**Matching a wanted elastic constant C13 within crystals that contain indium**

Among 11 crystals that contain indium, we are looking for an elastic constant C13 of 32 GPa, within 3 GPa, calculating one candidate after another with PBEsol in VASP.

The table below collects the mean nearest-neighbour distance of each candidate, taken from earlier calculations.

```
candidate,structure,mean nearest-neighbour distance (Å)
Sc5InN6,P4/mmm,2.224
ScInCu2O4,R-3m,1.900
GaInP2,P-4m2,2.417
Ga3InAs2N2,P3m1,2.162
Be2InCuS4,I-42m,2.191
YAlGaInO6,R3,1.988
YIn5N6,P-3m1,2.341
Lu2GaInO6,P-6m2,2.044
Ga5InSb6,P3m1,2.658
LiInCd2Se4,I-42m,2.567
Al3InP4,P-4m2,2.393
```

Previous calculations on crystals that contain indium show a pattern: where the mean nearest-neighbour distance is larger, the elastic constant C13 is mostly lower. This steers our choice.

The search opens with YAlGaInO6. Its elastic constant C13 is 88 GPa.

The value is too high, so we went for Al3InP4, which has a larger mean nearest-neighbour distance of 2.393 Å. It gives 63 GPa.

That is too high, so we moved to a crystal with a larger mean nearest-neighbour distance: LiInCd2Se4, at 2.567 Å. It gives 36 GPa.

Going by a linear estimate from the last two results, the target lies at a mean nearest-neighbour distance of about 2.593 Å. The best match left is Ga5InSb6 at 2.658 Å, giving 23 GPa.

The search ends here without a match. Going by the results so far and the rule that guided the search, the crystal we want should have a mean nearest-neighbour distance between 2.567 Å and 2.658 Å, but none of the untried candidates falls in that range. The closest result came from LiInCd2Se4, at 36 GPa.